## Search of films that contain oxygen for a specified value of ionisation energy

Among 9 films that contain oxygen, which one has an ionisation energy of 7.80 eV, to within 0.10 eV? Candidates are calculated one after the other with r2SCAN in VASP.

Values of the mean nearest-neighbour distance from earlier calculations are available for each candidate and are shown in the table below.

\begin{tabular}{lrrr}
\hline
candidate & crystal structure & film & mean nearest-neighbour distance (Å) \\
\hline
ThSO(100) & P4/nmm & 9.8 Å & 2.511 \\
MgO(10-10) & wurtzite & 8.6 Å & 1.915 \\
Ba2CaMoO6(110) & Fm-3m & 5.9 Å & 2.098 \\
ZrSiO4(110) & I4\_1/amd & 4.7 Å & 1.724 \\
LaLuY2O6(010) & Cm & 3.6 Å & 2.142 \\
La2SO2(11-20) & P-3m1 & 4.0 Å & 2.345 \\
LaCO(010) & C2/m & 7.9 Å & 1.941 \\
Sr2TiSnO6(100) & P4/mbm & 5.7 Å & 2.018 \\
Ag2SO4(010) & Fddd & 8.5 Å & 1.730 \\
\hline
\end{tabular}

The selection of candidates is guided by earlier results for films that contain oxygen, in which a larger mean nearest-neighbour distance mostly goes with a lower ionisation energy.

1. The first calculation is carried out for MgO(10-10) and yields an ionisation energy of 5.66 eV.
2. This is too low, so a crystal with a smaller mean nearest-neighbour distance is chosen next: ZrSiO4(110), with a mean nearest-neighbour distance of 1.724 Å. It gives 8.09 eV.
3. On a linear estimate from the last two results, the target corresponds to a mean nearest-neighbour distance of about 1.747 Å. The candidate nearest to this is Ag2SO4(010), at 1.730 Å, and the calculation gives 6.39 eV.

After three runs, the workflow stops with no result in the required range. The selection rule, applied to the values computed so far, indicates a mean nearest-neighbour distance between 1.724 Å and 1.730 Å for the wanted crystal. None of the candidates not yet computed lies in this range. The value closest to it is 8.09 eV, obtained for ZrSiO4(110).